Matching a target formation energy within crystals that contain cadmium

Goal: one of 12 crystals that contain cadmium with a formation energy of −1.29 eV/atom, within 0.04 eV/atom. Candidates are calculated singly with r2SCAN in the unnamed code.

From earlier calculations I already have the mean nearest-neighbour distance for every candidate:

```
candidate	mean nearest-neighbour distance (Å)
MgCd3Te2Se2 (P3m1)	2.71
CdSb (Pbca)	2.83
Zn3CdSeS3 (P3m1)	2.38
Zn2CdTe2O (Cm)	2.25
ZnCd3SeS3 (Ima2)	2.44
Zn4CdTeSe4 (Imm2)	2.50
ZnCd2O3 (Imm2)	2.04
VCd3 (I4/mmm)	2.98
Zn3CdHg2O6 (Cm)	2.05
Ba4MgCdSn2 (R-3m)	3.65
Ti12TlCd2Sn (P-6m2)	2.91
CdHg2S3 (Cmc2_1)	2.55
```

In earlier results for crystals that contain cadmium, the formation energy was mostly higher when the mean nearest-neighbour distance was larger. This guides the search. My first run is for Ba4MgCdSn2, and the result is −0.54 eV/atom. That is too high, so I take a crystal with a smaller mean nearest-neighbour distance next: Ti12TlCd2Sn, whose mean nearest-neighbour distance is 2.91 Å. It gives −0.08 eV/atom. The result for Ti12TlCd2Sn moved away from the target, against the rule of thumb, so the mean nearest-neighbour distance is not all that counts. I continue the search. To bring the value down I go to a smaller mean nearest-neighbour distance: ZnCd2O3 at 2.04 Å gives −1.30 eV/atom. This is the crystal I was looking for, so the search ends here.